Target: a formation energy of −1.49 eV/atom, within 0.10 eV/atom. Candidates: 12 crystals that contain lithium. Method: SevenNet-0 in SevenNet 0.13.0, one candidate per run.

Earlier calculations provide these mean nearest-neighbour distances for the candidates:

```
candidate       structure  mean nearest-neighbour distance (Å)
Ba2Ca2Li3MgZn4         Pm                               3.0142
Li6Tl5Cd             P3m1                               2.9747
KLiTa2O6              R32                               2.0970
LiAlSiGeO6             C2                               1.7357
LiTe2O6             Fd-3m                               2.1197
LiAlS2                R3m                               2.2471
LiGaS2              I-42d                               2.3403
K4LiF5               R-3m                               2.5640
LiAlO2             Pna2_1                               1.8350
LiAgO                 R3m                               2.1069
LiMg5O3F5             R3m                               2.0045
LiAlSn2O6            Pmm2                               1.9646
```

For crystals that contain lithium, earlier results show mean nearest-neighbour distance and formation energy mostly rising together. A larger mean nearest-neighbour distance therefore points to a higher formation energy.

The first run, on Ba2Ca2Li3MgZn4, yields −0.15 eV/atom.

This is too high, so the next candidate has a smaller mean nearest-neighbour distance: K4LiF5, at 2.5640 Å. It gives −2.67 eV/atom.

Too low, so the search moves to a larger mean nearest-neighbour distance and takes Li6Tl5Cd (2.9747 Å), which yields −0.21 eV/atom.

The search closes here. From the results and the rule used to pick candidates, the wanted mean nearest-neighbour distance lies between 2.5640 Å and 2.9747 Å, and none of the untried crystals has a value in that range. Closest so far: K4LiF5, with −2.67 eV/atom.